## Screening crystals of three elements by density

Search across 12 crystals of three elements. Target density: 5.335 g/cm³ ± 0.100 g/cm³. Each candidate is run with PBE in VASP 6.6.1. Mean atomic mass, already available, per candidate:

\begin{tabular}{lr}
\hline
candidate & mean atomic mass (u) \\
\hline
Zn6Se5S (C2/m) & 68 \\
Al3Ni2Cu3 (P-6m2) & 49 \\
MoTe2O9 (P4/mmm) & 41 \\
Ru3PbO8 (Cmmm) & 53 \\
KTe2O6 (Fd-3m) & 43 \\
Cu3AgO8 (Amm2) & 36 \\
Ta3NbO10 (Amm2) & 57 \\
Al2SiO5 (Pnnm) & 20 \\
Cd2As2O7 (C2/m) & 44 \\
Ni3Se2S (Cmcm) & 61 \\
Ga4Te3S (Cmmm) & 87 \\
Ni3PdGe4 (Pm) & 72 \\
\hline
\end{tabular}

The choice follows a trend seen before in crystals of three elements. A higher mean atomic mass there mostly means a higher density. The first crystal calculated is KTe2O6, with a density of 4.487 g/cm³. The result is below target, so Ta3NbO10, with a higher mean atomic mass of 57 u, is next. It gives 5.330 g/cm³. That matches the target of 5.335 g/cm³, so this crystal is the answer. Search closed after two runs.